Among 10 crystals that contain selenium, we seek one with a maximum zone-centre phonon frequency without LO shift of 479.1 cm⁻¹ within 10.0 cm⁻¹. The calculations use SevenNet-l3i5 as implemented in SevenNet 0.13.0, one candidate at a time.

The following table lists the volume per atom of every candidate from earlier calculations.

| candidate | volume per atom (Å³) |
|---|---|
| InCuSe2 (I-42d) | 25.4 |
| Zn5Cd2SeS6 (R3m) | 22.3 |
| MgCd3Se3S (R3m) | 28.3 |
| Mg3Cd3SeS5 (P3m1) | 25.3 |
| TiZnSeC (R3m) | 19.1 |
| Pb2SeS (C2/m) | 28.6 |
| Mg3Cd2Te3Se2 (Cm) | 32.3 |
| NbSe2F (P4/mmm) | 26.4 |
| Ga2NiSe2S2 (C2) | 22.3 |
| GaW4Se8 (F-43m) | 20.9 |

The choice of candidates follows a trend in earlier results for crystals that contain selenium. There, a larger volume per atom mostly comes with a lower maximum zone-centre phonon frequency without LO shift.

We start with Mg3Cd2Te3Se2, which gives 260.8 cm⁻¹. The result is too low. We therefore pick a crystal with a smaller volume per atom: NbSe2F, at 26.4 Å³. It gives 485.7 cm⁻¹. The search is complete after two runs, as this crystal meets the target within the tolerance.